Candidate search for a specified formation energy among crystals that contain sodium

This search looked for a crystal among 9 crystals that contain sodium whose formation energy was −2.24 eV/atom to within 0.06 eV/atom. Each candidate was calculated separately with MACE-MPA-0 in MACE. Earlier calculations had already given volume per atom for every candidate. These values are listed below.

| candidate | volume per atom (Å³) |
|---|---|
| NaLiAl2S4 (C222_1) | 22.333 |
| NaLiS2 (P-6m2) | 19.845 |
| NaBi (P4/mmm) | 29.384 |
| K2Na2Br2O (I4/mmm) | 28.696 |
| Ba2Na3LaO6 (P4/mmm) | 18.109 |
| NaBiO2 (I4_1/amd) | 15.252 |
| NaLiTa2Se6 (R3) | 24.028 |
| Na2TaNbO6 (Cm) | 12.883 |
| NaSr3IrO6 (R-3c) | 14.518 |

Candidates were picked using a trend seen in earlier results for crystals that contain sodium, where those with a larger volume per atom mostly showed a higher formation energy.

1. NaBiO2 was calculated first and gave −1.48 eV/atom.
2. The result was above the target, so the next candidate had a smaller volume per atom. This was Na2TaNbO6 (12.883 Å³), which gave −2.68 eV/atom.
3. A straight line through the last two results put the target at a volume per atom of about 13.752 Å³. Of the remaining candidates, NaSr3IrO6 came nearest, with 14.518 Å³, and it gave −2.23 eV/atom.

This crystal was accepted as the one sought, which ended the search.